Choice of biaxial strain in the (100) plane for a set in-plane stress of HfVSe4 (P2/m)

Which biaxial strain in the (100) plane gives HfVSe4 (P2/m) an in-plane stress of 1.8 GPa? The tolerance is 0.2 GPa. Runs with PBE+D3(BJ) in VASP 6.6.1 settle this. Only the settings -1.5, -0.75, +0.75 and +1.5 % are available for runs.

Starting at -1.5 % gives a value of -2.0 GPa. The value so far is too low. It is known that more stretching needs more tensile stress. The next setting is chosen on the side this points to. That setting is +0.75 %. It gives 0.9 GPa. A linear estimate from the last two runs puts the target near +1.45 %. The run is made at +1.5 %, the closest setting. The result is 1.9 GPa. This lies within the tolerance, and the search ends.